### Dependence of the volume per atom of CuS (P6_3mc) on biaxial strain in the (0001) plane

The question is which biaxial strain in the (0001) plane gives CuS (P6_3mc) a volume per atom of 17.326 Å³, allowing 0.040 Å³. It is settled by r2SCAN+D3(BJ)-ATM calculations in the unnamed plane-wave code. Runs exist for -2.4, -1.2, 0, +1.2 and +2.4 % only.

The first run, at 0 %, gives 17.039 Å³.

At this point the value is too low. From physics, stretching a crystal usually gives it more volume, so +2.4 % comes next, with a result of 17.424 Å³.

The runs at 0 % and +2.4 % enclose the target. The next one, at +1.2 %, returns 17.233 Å³.

The target of 17.326 Å³ lies between the results for the neighbouring settings +1.2 % and +2.4 %, but neither result is within the tolerance. The closest is +1.2 %, with 17.233 Å³. A straight line between the two results reaches the target at about +1.8 %.